Target for this series: a Fermi velocity of 2.951 ×10⁵ m/s for La3In (Cu3Au type), within 0.009 ×10⁵ m/s, by adjusting the biaxial strain in the (110) plane. Calculations are done with PBE in SIESTA 5.4.2. It should be recorded that runs were possible at -2, 0, +1 and +2 % and at no other settings.

At 0 %, the result was 2.906 ×10⁵ m/s.

The value falls short of the target, and one run alone does not indicate the direction. A second run at +2 % gave 2.777 ×10⁵ m/s.

The direction taken was wrong. The next calculation, at −2 % on the other side, gave 2.953 ×10⁵ m/s.

The result agrees with the target of 2.951 ×10⁵ m/s within the tolerance, so no further runs are needed. The search took three runs.

Interpolation between the runs places exactly 2.951 ×10⁵ m/s near −1.91 %.